**Dependence of the maximum zone-centre vibration frequency of CuPd2Sn (Pmmm) on share of Pd replaced by Ni**

At which share of Pd replaced by Ni does the maximum zone-centre vibration frequency of CuPd2Sn (Pmmm) come to 202.3 cm⁻¹, within 1.0 cm⁻¹? We answer this with MACE-MPA-0 calculations in MACE 0.3.16. Calculations are available only at 25, 62.5, 87.5 and 100 %.

At 87.5 %, the first calculation yields 214.3 cm⁻¹. The result lies above the target. To establish the direction, a second run at 25 % is needed, and it gives 193.3 cm⁻¹. A straight line through the two most recent points meets the target near 52 %. The run at 62.5 %, the nearest possible setting, yields 202.4 cm⁻¹. With this, the search for 202.3 cm⁻¹ is complete after three runs.